## Search among films with (100) faces for a wanted ionisation energy

Of 11 films with (100) faces, which reaches an ionisation energy of 4.923 eV (tolerance 0.040 eV)? Each candidate is calculated in turn with LDA in PySCF. Structures: relaxed with r2SCAN before these calculations. Candidates and their band gap from prior calculations:

| candidate | crystal structure | film | band gap (eV) |
|---|---|---|---|
| Si3Sn(100) | Pmn2_1 | 4.0 Å, H-capped | 2.027 |
| Ag2S(100) | P4_32_12 | 8.9 Å | 0.836 |
| B3Sb2As(100) | Imm2 | 3.6 Å | 0.962 |
| SnPb2Se3(100) | I4/mmm | 4.3 Å | 1.237 |
| ZrBN2Cl(100) | I-4m2 | 5.9 Å | 1.720 |
| Ag3PSe4(100) | Pmn2_1 | 7.8 Å | 1.231 |
| Pb2SeS(100) | P4/nmm | 6.4 Å | 0.656 |
| Cd2SeS(100) | P4/nmm | 8.0 Å | 0.625 |
| Pb5SeS4(100) | C2/m | 18.5 Å | 0.536 |
| Pb7SeS6(100) | C2/m | 8.6 Å | 0.552 |
| Al5As3P2(100) | I-4m2 | 4.0 Å | 2.065 |

The choice of candidate relies on earlier results for films with (100) faces, in which a larger band gap mostly came with a higher ionisation energy. Run 1: Si3Sn(100). Result 5.091 eV. The result is too high. The next candidate is ZrBN2Cl(100), with a smaller band gap of 1.720 eV. It gives 6.431 eV. ZrBN2Cl(100) does not follow the rule of thumb: its result is further from the target. Other factors besides the band gap play a part. Since the value is above the target, Pb5SeS4(100) follows, with its smaller band gap of 0.536 eV. It gives 4.762 eV. Straight-line estimate: band gap 0.650 eV. Next: Pb2SeS(100), at 0.656 eV. Result 4.899 eV. This crystal meets the target within tolerance, found after four runs. End of search.